Screening crystals that contain niobium for a target formation energy

Target: a formation energy of -0.8568 eV/atom, within 0.0600 eV/atom. Candidates: 8 crystals that contain niobium. Method: optB88-vdW in CP2K, one candidate at a time. The table lists the mean atomic mass of each candidate. These values are already known.

```
candidate,mean atomic mass (u)
LaNbS4 (I4_1/a),60.0
Ta2NbGe6 (C222),99.0
Ta3Nb2 (I4/mmm),145.7
YNbCu2Si4 (P4mm),52.7
TaNb2N3 (R32),68.1
Ta5Nb (R-3m),166.3
Zr2NbCN2 (Imm2),52.6
TaNb2N3 (Immm),68.1
```

The search relies on a rule for crystals that contain niobium. From earlier results, those with a higher mean atomic mass mostly show a higher formation energy.

First candidate: Ta2NbGe6. Result: -0.1369 eV/atom.

This is too high. So a crystal with a lower mean atomic mass is next: YNbCu2Si4, with 52.7 u. It gives -0.3149 eV/atom.

The result is above the target. Next is Zr2NbCN2, whose mean atomic mass is lower, at 52.6 u. It gives -1.4788 eV/atom.

The search ends without a match. Based on the results so far and the search rule, the wanted crystal should have a mean atomic mass between 52.6 u and 52.7 u. No untried candidate has a mean atomic mass in that range. The closest result was for YNbCu2Si4, with -0.3149 eV/atom.